Which of 15 crystals of two elements has a density of 4.68 g/cm³, within 0.30 g/cm³? The density is calculated with PBEsol+D3(BJ) in VASP, one candidate at a time.

The table gives the known mean atomic mass of every candidate.

<table>
<tr><th>candidate</th><th>structure</th><th>mean atomic mass (u)</th></tr>
<tr><td>ZnSe</td><td>zinc blende</td><td>72</td></tr>
<tr><td>TaN</td><td>P6/mmm</td><td>97</td></tr>
<tr><td>PbS</td><td>Cmcm</td><td>120</td></tr>
<tr><td>BN</td><td>R3m</td><td>12</td></tr>
<tr><td>SnO2</td><td>Pa-3</td><td>50</td></tr>
<tr><td>La2O3</td><td>P-3m1</td><td>65</td></tr>
<tr><td>Sr2Rh</td><td>antifluorite</td><td>93</td></tr>
<tr><td>PbO2</td><td>fluorite</td><td>80</td></tr>
<tr><td>MnO2</td><td>P-3m1</td><td>29</td></tr>
<tr><td>GaSb3</td><td>Fm-3m</td><td>109</td></tr>
<tr><td>MoSi2</td><td>P6_222</td><td>51</td></tr>
<tr><td>TiTe2</td><td>CdI2 type</td><td>101</td></tr>
<tr><td>BN</td><td>zinc blende</td><td>12</td></tr>
<tr><td>FeNi</td><td>P4/mmm</td><td>57</td></tr>
<tr><td>TiNi</td><td>CsCl type</td><td>53</td></tr>
</table>

Among crystals of two elements, a higher mean atomic mass has mostly gone with a higher density in earlier results, and the search uses this.

SnO2 comes first and gives 7.58 g/cm³.

Above the target. Next is BN (R3m), whose mean atomic mass is lower at 12 u, with a result of 2.41 g/cm³.

A straight line through the last two results puts the target at a mean atomic mass of about 29 u. Nearest among the rest is MnO2 (29 u), which gives 4.70 g/cm³.

This crystal matches the target value 4.68 g/cm³, so the search stops after three runs.